Which of 12 crystals with the half-Heusler structure has a minimum optical phonon frequency of 192 cm⁻¹, within 3 cm⁻¹? We calculate the minimum optical phonon frequency with LDA in the unnamed code, one candidate at a time. The mean nearest-neighbour distance of each candidate is known from earlier calculations and is listed below.

```json
[
  {"candidate": "ThPdSn", "mean nearest-neighbour distance (Å)": 2.89},
  {"candidate": "PtGeAs", "mean nearest-neighbour distance (Å)": 2.60},
  {"candidate": "ScPdSn", "mean nearest-neighbour distance (Å)": 2.71},
  {"candidate": "NiSiAs", "mean nearest-neighbour distance (Å)": 2.42},
  {"candidate": "YPdSn", "mean nearest-neighbour distance (Å)": 2.81},
  {"candidate": "NiIrSi", "mean nearest-neighbour distance (Å)": 2.36},
  {"candidate": "PdGeAs", "mean nearest-neighbour distance (Å)": 2.59},
  {"candidate": "CuGeAs", "mean nearest-neighbour distance (Å)": 2.54},
  {"candidate": "NiPtSi", "mean nearest-neighbour distance (Å)": 2.38},
  {"candidate": "CePdSn", "mean nearest-neighbour distance (Å)": 2.85},
  {"candidate": "GaNiAs", "mean nearest-neighbour distance (Å)": 2.43},
  {"candidate": "NiPdSi", "mean nearest-neighbour distance (Å)": 2.37}
]
```

The choice of candidate is guided by earlier results for crystals with the half-Heusler structure, in which a larger mean nearest-neighbour distance mostly came with a lower minimum optical phonon frequency. First, we calculate NiPdSi. The result is 217 cm⁻¹. Since the result is above the target, we look for a larger mean nearest-neighbour distance. PdGeAs, at 2.59 Å, gives 136 cm⁻¹. Drawing a straight line through the previous two points, the target should be near a mean nearest-neighbour distance of 2.44 Å. The nearest remaining candidate is GaNiAs, at 2.43 Å, which gives 177 cm⁻¹. From a linear estimate, a mean nearest-neighbour distance of about 2.37 Å should hit the target. Of the remaining crystals, NiPtSi is closest at 2.38 Å, and its result is 193 cm⁻¹. Since this is close enough to 192 cm⁻¹, we have found the crystal and stop here after four runs.